### Screening of crystals that contain tin for a target band gap

Which of 8 crystals that contain tin has a band gap of 0.99 eV within 0.10 eV? To answer this, candidates were calculated one after another using LDA as implemented in GPAW 26.7.0. The crystal structures had previously been relaxed with PBE. The following table gives the known mean atomic mass for every candidate.

\begin{tabular}{lrr}
\hline
candidate & structure & mean atomic mass (u) \\
\hline
TiSnO4 & Pnc2 & 38.43 \\
SiGeSn2O8 & Cmmm & 38.84 \\
GeSnSb4S8 & Cm & 66.78 \\
Ba2TiSnO6 & Fm-3m & 53.72 \\
SnO2 & P3\_121 & 50.24 \\
AuPdSn8 & C222 & 125.31 \\
SnS2 & Fd-3m & 60.94 \\
ScTi6Sn6 & P6/mmm & 80.34 \\
\hline
\end{tabular}

Earlier results for crystals that contain tin show that those with a higher mean atomic mass mostly have a smaller band gap, and this trend was used to guide the choice of candidates. We began with Ba2TiSnO6, obtaining a band gap of 2.60 eV. The value lies above the target. The next candidate, ScTi6Sn6, has a higher mean atomic mass of 80.34 u and yields 0.00 eV. A linear estimate from the two most recent results places the target near a mean atomic mass of 70.20 u. The nearest remaining candidate is GeSnSb4S8, with 66.78 u, which yields 0.38 eV. Being below the target, this result points to a lower mean atomic mass. SnS2, with 60.94 u, was therefore calculated next and gives 1.00 eV. Its value matches the target of 0.99 eV within the tolerance, so this is the crystal being looked for.